### Selecting from crystals of space group I-4 by elastic constant C11

Which of 12 crystals of space group I-4 reaches an elastic constant C11 of 120.86 GPa, within 10.00 GPa? Each candidate is calculated in turn with MACE-MPA-0+D3(BJ) in MACE. Earlier calculations give the formation energy of each candidate, as listed in the table below.

| candidate | formation energy (eV/atom) |
|---|---|
| Be2SiGeAs4 | −0.1715 |
| Be2SiGeP4 | −0.3288 |
| Ba2SiGeN4 | −0.9348 |
| LuTaSi2O8 | −3.1836 |
| GaTlCu2S4 | −0.4672 |
| ZrHfGe2O8 | −2.8195 |
| CaCu2GeTe4 | −0.2658 |
| Mg2SiGeN4 | −1.0366 |
| Ca2SiGeN4 | −1.1421 |
| SnCO4 | −1.3874 |
| Sr2SiGeN4 | −1.0511 |
| NaLaAu4O8 | −1.1227 |

In crystals of space group I-4, as earlier results show, the elastic constant C11 mostly falls as the formation energy rises, being lower where the formation energy is higher, and the choice follows this.

For LuTaSi2O8, the first candidate, the elastic constant C11 comes out as 430.52 GPa. Too high. Moving to a higher formation energy, the next candidate is Mg2SiGeN4 (−1.0366 eV/atom), which gives 255.97 GPa. Since the result is too high, Be2SiGeAs4 is taken next, with its higher formation energy of −0.1715 eV/atom. It gives 124.47 GPa. The crystal sought is thus found, its value meeting the target of 120.86 GPa within the tolerance.